### Pressure required for a given minimum direct gap in MgCdS2 (R-3m)

The search determines the pressure at which the minimum direct gap of MgCdS2 (R-3m) reaches 1.692 eV to within 0.008 eV, using PBE calculations in Quantum ESPRESSO. The computed data cover only the settings 0, 4, 8 and 12 GPa.

A first calculation at 0 GPa yields 1.533 eV. Since the result at the extreme setting was already too low, the search continues on the one remaining side with 8 GPa, which gives 1.652 eV. A linear estimate places the target at about 10.7 GPa. The run at the nearest setting, 12 GPa, yields 1.694 eV. This is within the tolerance of the target, and the search ends.